The task is to find, among 10 crystals of three elements, one whose band gap is 2.86 eV within 0.06 eV. The band gap comes from r2SCAN calculations in VASP, run for one candidate at a time. These runs start from structures that had already been relaxed with PBEsol.

The mean atomic mass is already known for every candidate and is listed below.

```
candidate	structure	mean atomic mass (u)
In3Si6N11	P4bm	33.4
Mn2PI	R-3m	66.9
ZnAlPd6	P4/mmm	91.4
CrMo2N3	R32	47.7
SnC2O6	C222	26.5
Ge5Sn3Sb4	P2	100.5
Mg2Sn3O5	Imm2	48.5
YMnGa	P4/nmm	71.2
Mg2SbCl	P3m1	51.5
TaNb5N10	Cm	49.1
```

In earlier results for crystals of three elements, the mean atomic mass and the band gap mostly move in opposite directions. A higher mean atomic mass therefore points to a smaller band gap, and that guides the choice.

I started with Mg2Sn3O5 and got a band gap of 1.56 eV.

Since the value falls short, a candidate with a lower mean atomic mass comes next. That is SnC2O6 (26.5 u), which gives 2.89 eV.

That matches the target within the tolerance, so the search stops with this crystal.